The question is which of 9 crystals of space group I4/mcm has a band gap of 1.34 eV, within 0.30 eV. The band gap is calculated one candidate at a time with r2SCAN in VASP. All calculations start from structures that PBEsol had already relaxed.

Each candidate's mean atomic mass is already known. The table below shows these values.

| candidate | mean atomic mass (u) |
|---|---|
| SrTiO3 | 37 |
| KHF2 | 20 |
| LiHF2 | 11 |
| In2Ni | 96 |
| Al2Au | 84 |
| InSe | 97 |
| La5Si3 | 97 |
| BaSnO3 | 61 |
| NaHF2 | 15 |

The choice of candidates follows a trend seen in earlier results for crystals of space group I4/mcm. In these, a higher mean atomic mass usually comes with a smaller band gap. First, InSe is calculated. The result is 0.00 eV. The target is higher than this result. A candidate with a lower mean atomic mass is therefore chosen. In2Ni, at 96 u, gives 0.00 eV. Too low, so we move to a lower mean atomic mass. The candidate is BaSnO3, at 61 u. The calculation yields 1.54 eV. The tolerance is met by this crystal. The search took three runs in total.